At which strain along [0001] under uniaxial stress does the band gap of WMoSe3S (P3m1) reach 0.64 eV, within 0.01 eV? Calculations with PBE in PySCF 2.15.1 answer this. The geometries come from an earlier rev-vdW-DF2 relaxation. No setting other than -3, -1.5, 0, +1.5 and +3 % can be run.

First result: 0.79 eV, at 0 %. This exceeds the target, but a single run cannot show the direction. At −1.5 %, the second run yields 0.72 eV.

From a straight line through the last two runs, the estimate is −3.2 %. The run at −3 %, nearest to it, gives 0.64 eV. The result is within tolerance, which ends the search after three runs.

All runs, in the order made:

| strain (%) | band gap (eV) |
|---|---|
| 0 | 0.79 |
| −1.5 | 0.72 |
| −3 | 0.64 |